Finding the strain along [001] under uniaxial stress that gives LiF (rock salt) a chosen band gap

I wanted to know at which strain along [001] under uniaxial stress the band gap of LiF (rock salt) reaches 8.880 eV, within 0.004 eV. I answered this with calculations using PBE in FLEUR. I can only run the calculation at the following settings: -1, -0.5, 0, +0.5 and +1 %.

A first calculation at 0 % gives 8.853 eV. Too low, but from one run alone I could not tell which way to move. A second run at -0.5 % gives 8.866 eV.

The linear estimate from the last two runs is about -1.04 %. I used -1 %, the nearest setting available, and it gives 8.878 eV. I accepted this value, since it lies within the tolerance, and made no further runs.